Target: an electronic permittivity of 3.175 for LiCl (rock salt), with a tolerance of 0.020. We vary the share of Cl replaced by Br and calculate each case with PBEsol in Quantum ESPRESSO 7.5. Only 0, 25, 50, 75 and 100 % are possible settings for a run here.

Starting from 75 %, we obtain 3.433. That is too high. One run does not tell us which way to go, so we try 50 % next and get 3.307. The linear estimate from the last two runs is about 24 %. The nearest setting we can use is 25 %: 3.186. That is inside the tolerance. No further runs are needed.

Laid out in one table, in the order they were done, the runs look like this:

| share replaced (%) | electronic relative permittivity |
|---|---|
| 75 | 3.433 |
| 50 | 3.307 |
| 25 | 3.186 |